## Matching a wanted mean nearest-neighbour distance within crystals that contain nitrogen

Among 9 crystals that contain nitrogen, the workflow searches for one with a mean nearest-neighbour distance of 2.1829 Å within 0.0100 Å. The mean nearest-neighbour distance is obtained from r2SCAN calculations in VASP, one candidate at a time. Each candidate's mean atomic mass is already known. The table below lists these values.

```
candidate	structure	mean atomic mass (u)
Zr2Hf4CN5	Cm	82
TaWMo2N4	Amm2	77
Nb5C2N3	C2/m	53
Si3Ge3N8	C2	30
ScTaN2O	Cmmm	54
ScAl3N4	P-43m	23
AlIn3N4	P-43m	53
HfTa2N3	P2/m	97
ZrNb5CN5	P3m1	53
```

Previous results for crystals that contain nitrogen point to a common trend, in which candidates with a higher mean atomic mass mostly have a larger mean nearest-neighbour distance. This trend is used to pick the next candidate.

The search begins with AlIn3N4, which gives 2.0078 Å.

Since the value is too low, a candidate with a higher mean atomic mass is chosen next. This is TaWMo2N4, whose mean atomic mass is 77 u, and its result is 2.1782 Å.

That meets the target of 2.1829 Å within the tolerance, and the search stops after two runs.